The transverse strain of Co2PdPt (Cmmm) as the strain along [001] under uniaxial stress is varied

We want to know the strain along [001] under uniaxial stress for which the transverse strain of Co2PdPt (Cmmm) comes to −0.566 % within 0.050 %. Calculations with PBE, carried out in VASP, will tell us. The set of possible settings is fixed: runs can be made at -2, -1, +1 and +2 %, but not at any other value.

We begin with a run at −2 %, which gives 0.542 %. Since the value is too high and a crystal that is stretched in one direction usually shrinks across it, there is no need to test settings on the other side. The next run, at −1 %, produces 0.271 %. The linear estimate based on the last two runs is about +2.1 %. Since +2 % is the nearest setting we have, we run there and find −0.547 %. That is close enough to the target of −0.566 %, and the search stops after three runs.